For SiGe13 (R3m), where does the strain normal to the plane hit 1.7 %, to within 0.2 %, as we vary the biaxial strain in the (10-10) plane? We find out with PBEsol in the unnamed code. Keep in mind, though, that runs are possible at -3, -1.5, +1.5 and +3 % and nowhere in between.

The first run is at +1.5 %, and it comes out at -0.8 %. What we have so far is too low. Physics helps here: a crystal that is stretched in a plane usually gets thinner across it. Following that, the next setting is -1.5 %, and it gives 0.8 %. Following a straight line through the last two results lands us near -3.2 %. Running at the closest setting, -3 %, we get 1.8 %. So we have hit the target of 1.7 % within the tolerance, and it took three runs in total.